I sought the biaxial strain in the (001) plane at which the mean nearest-neighbour distance of RbAgO (I4/mmm) reaches 2.2780 Å within 0.0010 Å, using PBEsol calculations in GPAW. Calculations can be carried out only at the following settings: -1.5, -1, -0.5 and 0 %.

My first run used 0 % and gave a value of 2.2919 Å. Given that stretching a crystal usually moves its atoms apart, and that the value so far was too high, the appropriate next setting was −0.5 %. At this setting I found 2.2853 Å.

From a linear estimate through the last two points, the target should lie at roughly −1.05 %. I chose −1 % as the nearest available setting, which gave 2.2787 Å. The result agrees with the target within the tolerance, and the search was complete after three runs.